This section describes a search among 12 crystals that contain silicon for a volume per atom of 16.65 Å³, within a tolerance of 0.30 Å³. Each candidate was calculated in turn with optB88-vdW as implemented in CP2K.

We list below the mean atomic mass of all candidates, which is known beforehand.

| candidate | structure | mean atomic mass (u) |
|---|---|---|
| SiO2 | P6_222 | 20 |
| HgSiBiN | P3m1 | 113 |
| Si6GeC | Pm | 32 |
| Ti6AlSiC4 | P-6m2 | 33 |
| CrSi2 | P6_222 | 36 |
| Ti3V2Si3 | P6_3/mcm | 41 |
| HfTaSi | P4/nmm | 129 |
| ZrTaSi | P4/nmm | 100 |
| ZrSi | Pnma | 60 |
| TiNbSi2Ge2 | C2 | 57 |
| SiGeO4 | Cmmm | 27 |
| Pt6Si2Ge | P-6 | 144 |

For crystals that contain silicon, earlier results indicate that the volume per atom is mostly larger where the mean atomic mass is higher. The choice of candidates follows this trend.

1. For the first candidate, Ti3V2Si3, the calculation yields a volume per atom of 14.46 Å³.
2. Too low a value calls for a higher mean atomic mass. The next candidate is ZrSi, at 60 u, and it gives 17.84 Å³.
3. A linear estimate from the last two results places the target near a mean atomic mass of 53 u. The closest remaining candidate is TiNbSi2Ge2, at 57 u, which gives 15.83 Å³.

We ended the search at this point. Both the values obtained so far and the rule used to pick candidates indicate that the wanted crystal should have a mean atomic mass between 57 u and 60 u. No candidate left untried lies in this window. The nearest value came from TiNbSi2Ge2 (15.83 Å³).